Selecting among crystals of three elements by elastic constant C11

Which of 9 crystals of three elements has an elastic constant C11 of 183.0 GPa, within 10.0 GPa? We answer this by calculating the elastic constant C11 of one candidate after another with SevenNet-0+D3(BJ) in SevenNet.

Values of mean nearest-neighbour distance for all candidates, known from earlier calculations, are collected in the table below.

| candidate | structure | mean nearest-neighbour distance (Å) |
|---|---|---|
| ZrHfO4 | I-4m2 | 2.076 |
| BaInAs | P3m1 | 2.977 |
| Bi3SbS6 | R3m | 2.756 |
| Bi3SbSe6 | R3m | 2.884 |
| Th2SeN2 | I4/mmm | 2.552 |
| Sc2I3Br3 | R3 | 2.734 |
| GaAlN2 | P3m1 | 1.910 |
| Ga8Se5S3 | P3m1 | 2.420 |
| Sc2CdO4 | spinel | 2.135 |

The choice of candidates follows a trend from earlier results for crystals of three elements: a larger mean nearest-neighbour distance mostly comes with a lower elastic constant C11.

1. As the first candidate, Ga8Se5S3 has an elastic constant C11 of 73.4 GPa.
2. Since the result falls short of the target, the next candidate has a smaller mean nearest-neighbour distance. This is ZrHfO4 (2.076 Å), which gives 327.1 GPa.
3. The value is too high. We therefore turn to Sc2CdO4, whose mean nearest-neighbour distance is larger at 2.135 Å, and obtain 186.3 GPa.

With a result matching 183.0 GPa, this crystal is the one sought, identified after three runs.